To find where the density of W2TeS3 (Pmc2_1) equals 8.525 g/cm³ within 0.010 g/cm³, we vary the strain along [100] under uniaxial stress and calculate each setting with PET-OMat-S+D3(BJ) in UPET. We compute this quantity only at -3.6, -2.4, -1.2 and 0 %.

At 0 %, the calculation yields 8.402 g/cm³. So far the value is too low. The known trend that stretching a crystal usually lowers its density points toward −1.2 %, and the run there produces 8.460 g/cm³. A straight line through the last two runs reaches the target at about −2.5 %. The nearest available setting, −2.4 %, gives 8.525 g/cm³. With this value inside the tolerance around the target of 8.525 g/cm³, the search concludes.